### Search over pressure for a target lattice parameter c in Ba2MgB6O12 (R-3)

We have been determining, by calculation with PBE in VASP 6.6.1, which pressure gives Ba2MgB6O12 (R-3) a lattice parameter c of 16.78 Å to within 0.04 Å. Only the settings 0, 1.5, 3 and 4.5 GPa were available for runs, and no values between them have been computed.

A first run at 0 GPa yielded 17.07 Å. Since pressure usually shortens the lattice parameters, and the value found so far was too high, the search shifted to 3 GPa, where the result was 16.59 Å.

A straight line through the last two runs reaches the target at about 1.8 GPa. The nearest available setting is 1.5 GPa, and the run there gave 16.80 Å. Since this is within the tolerance, the search was complete.